WMo6 (R-3) and its volume per atom: a scan of biaxial strain in the (0001) plane

This entry records a search for the biaxial strain in the (0001) plane that brings the volume per atom of WMo6 (R-3) to 15.447 Å³, with a tolerance of 0.020 Å³. Each run uses MACE-MPA-0 in MACE. The settings open to calculation are limited to -3, -2, -1 and 0 %.

Starting at 0 %, the result is 15.716 Å³. At this stage the result is too high. It is known that stretching a crystal usually gives it more volume, so the search moved to -1 %, which gave 15.586 Å³.

A linear estimate from the last two runs puts the target at roughly -2.1 %. The closest setting available is -2 %, and it gives 15.454 Å³. That is close enough to the target of 15.447 Å³, and the search stops after three runs.